In this exercise, the biaxial strain in the (100) plane is varied until the volume per atom of Nb3Cr2N5 (C2/m) equals 10.564 Å³ within 0.020 Å³. The values are calculated with MACE-MPA-0 using MACE. Runs may be carried out at 0, +1.2, +2.4 and +3.6 %, and at no other settings.

At 0 %, the initial run gives 10.222 Å³.
As the value found so far is too low and stretching a crystal usually gives it more volume, the search continues with +2.4 %. The result at this setting is 10.553 Å³.
This value is close enough to 10.564 Å³, and the search is complete after two runs.